The aim is to find, among 9 point defects in crystals that contain arsenic, one with a change in volume per atom of 1.7 % within 0.1 %. Candidates are calculated one by one using MACE-MPA-0 in MACE 0.3.16. Earlier calculations give the following values of distance to the site's neighbours for the candidates.

| candidate | crystal structure | defect | mean distance to neighbours (Å) |
|---|---|---|---|
| Ga2InAs3 | R3 | Si-doped, cell of 24 atoms | 2.42 |
| Al4Ga4As5P3 | Pm | S-doped, cell of 32 atoms | 2.50 |
| LaNiIrAs2 | P4/nmm | Cu-doped, cell of 30 atoms | 2.54 |
| Al6SbAs5 | P3m1 | Ge-doped, cell of 48 atoms | 2.48 |
| AlIn4As2P3 | R3m | Si-doped, cell of 30 atoms | 2.57 |
| Ga3AlAs4 | Amm2 | Ge-doped, cell of 32 atoms | 2.50 |
| Ca3Hg3As2P | P3 | Te-doped, cell of 27 atoms | 3.33 |
| AlGa2In3As3P3 | Cm | Pb-doped, cell of 48 atoms | 2.80 |
| Ba2NaLiAs2 | P-62m | Sb-doped, cell of 36 atoms | 3.41 |

The choice of candidate is guided by earlier results for point defects in crystals that contain arsenic: in these, the distance to the site's neighbours and change in volume per atom mostly rise together, so a larger distance to the site's neighbours points to a larger change in volume per atom.

The search starts with Ge-doped Ga3AlAs4. Its change in volume per atom comes out at -0.1 %. The result lies below the target. We therefore move to a larger distance to the site's neighbours and try Pb-doped AlGa2In3As3P3 (2.80 Å), which gives 1.7 %. As this falls within the tolerance, the search ends with this crystal after two runs.